Finding the shear strain between [110] and [001] that gives GdRh3B (Pm-3m) a chosen mean nearest-neighbour distance

For GdRh3B (Pm-3m), the aim is a mean nearest-neighbour distance of 2.285 Å, within 0.001 Å. The shear strain between [110] and [001] is varied, and each setting is calculated with MACE-MPA-0 in MACE. Runs can be carried out at 0, +1.5, +3 and +4.5 %, and at no other setting.

Starting at +4.5 %, the calculation returns 2.276 Å. The first run used an extreme setting, and its value was too low. Only settings on one side therefore remain. The next run uses +1.5 %. It gives 2.282 Å. Fitting a straight line through the last two runs suggests about 0.0 %. At 0 %, the nearest available setting, the value is 2.285 Å. This meets the target of 2.285 Å within the tolerance. Three runs were needed in total.